Search over share of Zr replaced by Hf for a target density in ZrSiSe (P4/nmm)

For ZrSiSe (P4/nmm), the share of Zr replaced by Hf is adjusted until the density comes to 6.032 g/cm³, within 0.100 g/cm³. The density is calculated with PBEsol in VASP. Runs are available only at 0, 25, 50, 75 and 100 %.

At 100 %, the first run gives 8.929 g/cm³.

The starting setting was the most extreme one available. Its value exceeded the target. Settings on the far side do not exist, so the search moved the other way. With 50 %, the value is 7.506 g/cm³.

The result is closer but not yet there. A run further on, at 0 %, gives 6.077 g/cm³.

This is within the tolerance of the target, so the search stops.